Target lattice parameter a for ZrTiSe4 (P-4m2): search over pressure

Calculations with PET-MAD-S 1.6 in UPET are used to determine the pressure at which the lattice parameter a of ZrTiSe4 (P-4m2) equals 4.47 Å, within 0.01 Å. Runs can be performed at 0, 1.5, 3 and 4.5 GPa, and at no other setting.

The search starts at 0 GPa, with a result of 4.53 Å. It is known that pressure usually shortens the lattice parameters. As the value was too high, the search moved to 3 GPa, and the result was 4.49 Å. The linear estimate from the last two runs is about 4.5 GPa. The run is made at 4.5 GPa, the nearest available setting, and gives 4.47 Å. This meets the target within the tolerance. In total, three runs were needed.